### Finding a target minimum direct gap among crystals of space group R-3c

The goal is a crystal with a minimum direct gap of 5.6 eV. A deviation of up to 0.1 eV is accepted. There are 8 crystals of space group R-3c to choose from. We calculate them one by one with AM05 in Quantum ESPRESSO. All structures were first relaxed with PBEsol. The calculations here used those structures. The table below gives the known mean atomic mass of each candidate.

```
candidate  mean atomic mass (u)
CdCO3                     34.48
Sc2O3                     27.58
TiHgO3                    59.29
MgCO3                     16.86
CaCO3                     20.02
YAlO3                     32.78
ZnCO3                     25.08
Al2O3                     20.39
```

For crystals of space group R-3c, a higher mean atomic mass mostly goes with a smaller minimum direct gap. The search uses this trend to pick candidates.

The search begins with TiHgO3, which gives a minimum direct gap of 1.4 eV.

Since the result is too low, CaCO3 comes next. Its mean atomic mass of 20.02 u is lower. The calculation gives 5.1 eV.

This lies below the target. We therefore try MgCO3, whose mean atomic mass is lower, at 16.86 u. Its result is 5.6 eV.

This meets the target of 5.6 eV, so the search ends here.